**Search over pressure for a target lattice parameter c in VMo4Si10 (I4/mmm)**

The aim here is to find the pressure at which VMo4Si10 (I4/mmm) has a lattice parameter c of 38.796 Å, within 0.020 Å. The lattice parameter c was calculated with PBEsol in VASP. The setting can take only the values 0, 2.5, 5 and 7.5 GPa, and no other values were available for the calculations.

Starting at 5 GPa, we obtain 38.842 Å. At this point the value is too high. It is known that pressure usually shortens the lattice parameters. Following this, we chose 7.5 GPa, which gives 38.727 Å. Settings 5 GPa and 7.5 GPa are adjacent, and their results enclose the target of 38.796 Å. Neither is close enough, however. The best available choice is 5 GPa, which gives 38.842 Å. Drawing a straight line between the two results, one would expect the target near 6.0 GPa.